Target: a volume per atom of 12.86 Å³ for SrNbO3 (cubic perovskite), within 0.02 Å³, set by biaxial strain in the (110) plane. Runs use PBEsol in VASP. Runs can be performed at -2.25, -1.5, -0.75 and 0 % and at no other setting.

A first run at 0 % yields 12.97 Å³.

The value so far is too high. Since stretching a crystal usually gives it more volume, the next setting is -1.5 %, which gives 12.76 Å³.

By a straight line through the last two results, the target lies at about -0.79 %. Run at the nearest setting, -0.75 %: 12.87 Å³.

The target 12.86 Å³ is met within the tolerance, which ends the search after three runs.

All runs described above, in order of execution:

```
strain (%)  volume per atom (Å³)
0                          12.97
-1.5                       12.76
-0.75                      12.87
```